# A target density of states near the Fermi level among crystals of space group Pm-3n

Which of 8 crystals of space group Pm-3n has a density of states near the Fermi level of 0.6 states/eV per atom, within 0.1 states/eV per atom? Candidates are calculated one at a time with MS2 using VASP 6.6.1. The structures used here come from an earlier relaxation with PBEsol. For every candidate, the mean atomic mass is already available. The list follows.

| candidate | mean atomic mass (u) |
|---|---|
| V3Ge | 56.36 |
| Nb3Ir | 117.73 |
| Zr3Au | 117.66 |
| V3Si | 45.23 |
| Ta3Au | 184.95 |
| V3Sn | 67.88 |
| Nb3Os | 117.24 |
| Ti3Sb | 66.34 |

The choice of candidate relies on earlier results for crystals of space group Pm-3n. In those results, the density of states near the Fermi level is mostly lower where the mean atomic mass is higher.

Candidate one is V3Ge. Its calculated density of states near the Fermi level is 1.4 states/eV per atom.

The last result is too high. A higher mean atomic mass should help, so Nb3Ir (117.73 u) is calculated. It gives 0.6 states/eV per atom.

This crystal reaches 0.6 states/eV per atom within the tolerance. The search stops here.